## Which of the crystals that contain cadmium has the wanted Debye temperature

Which of 10 crystals that contain cadmium has a Debye temperature of 190.85 K, within 10.00 K? We calculated the Debye temperature one candidate at a time with PET-MAD-S 1.6 in UPET.

Earlier calculations give the volume per atom of each candidate, listed below.

| candidate | structure | volume per atom (Å³) |
|---|---|---|
| CdHg4Te4S | Cm | 33.4 |
| Mg3Cd5SeS7 | R3m | 24.8 |
| Mg2Cd4Te5Se | Pmm2 | 33.6 |
| Cd5Te4Se | I-4 | 33.9 |
| Mg2ZnCdTe4 | Cm | 32.7 |
| LaCd2Ru2B | P4/mmm | 18.2 |
| Cd2Bi2O7 | C2/m | 16.6 |
| Be3CdSeS3 | Amm2 | 17.8 |
| MgCdSi2As4 | I-4 | 23.7 |
| Be2CdN2 | P-3m1 | 8.9 |

Earlier results for crystals that contain cadmium show that those with a larger volume per atom mostly have a lower Debye temperature, which guides the choice among these candidates.

For MgCdSi2As4, the first candidate, the Debye temperature is 316.59 K. The value is above the target, and the next candidate therefore has a larger volume per atom. For Mg2ZnCdTe4, with 32.7 Å³, the result is 188.21 K. This lies within the tolerance around the target of 190.85 K, so this crystal is the one sought, found after two runs.